The question is which biaxial strain in the (001) plane gives KTaO3 (cubic perovskite) a strain normal to the plane of 0.641 %, within a tolerance of 0.060 %. Each step is a calculation with MACE-MPA-0, carried out in MACE 0.3.16. Because runs can only be performed at -1.6, -0.8, +0.8 and +1.6 %, the question comes down to choosing among these settings.

The search begins at +0.8 %, where the result is −0.312 %.

So far the result is too low. Physics offers a guide here: a crystal that is stretched in a plane usually gets thinner across it. Following that hint, the next run uses −1.6 % and yields 0.658 %.

That is within the tolerance, so the search ends there, after two runs.